The target is a density of 3.52 g/cm³ for Si7GeC8 (P3m1), with a tolerance of 0.01 g/cm³, and the setting to be varied is the strain along [0001] under uniaxial stress. The calculations are done with PBE in VASP 6.6.1. For this question, the available settings are -1.5, -0.75, 0, +0.75 and +1.5 %. Runs at any setting in between cannot be made.

The first calculation, at 0 %, gives 3.54 g/cm³. So far the value is too high. Since stretching a crystal usually lowers its density, the next setting should lie on the side that corrects this, and +1.5 % was chosen. It gave 3.50 g/cm³. The last two runs define a straight line that crosses the target at about +0.75 %. Of the available settings, +0.75 % is closest, and it yields 3.52 g/cm³. With this result the target of 3.52 g/cm³ is met within the tolerance, and the search ends.